This section records a search among 10 crystals that contain aluminium for one with a band gap of 0.585 eV, with a tolerance of 0.100 eV. Candidates are calculated one after another with vdW-DF2 using SIESTA. The geometries were taken from an earlier relaxation with PBE+D3(BJ).

The mean atomic mass of each candidate is already known and is listed below.

```
candidate,structure,mean atomic mass (u)
AlIn3Bi2Sb2,Fmm2,129.12
Al2GaBN4,P-6m2,23.82
AlB7N8,P-6m2,13.42
AlB7N8,Imm2,13.42
Al2Ag2Se3S,P3m1,67.33
AlGa2InS6,Cm,47.36
AlGa2In9Se12,P31m,89.48
Al2Tl2Se3S,P3m1,91.46
Al2GaIn9Se12,P31m,87.70
K2Al2Se3S,P3m1,50.14
```

For crystals that contain aluminium, previous results indicate that the mean atomic mass and the band gap tend to move in opposite directions, a higher mean atomic mass mostly accompanying a smaller band gap. The next candidate is chosen with this in mind.

For Al2GaBN4, the first candidate, the band gap comes out at 2.121 eV. Too high, so the search moves to a higher mean atomic mass. Al2GaIn9Se12, at 87.70 u, yields 0.538 eV. Being within the tolerance, this crystal satisfies the search, and no further candidates are examined.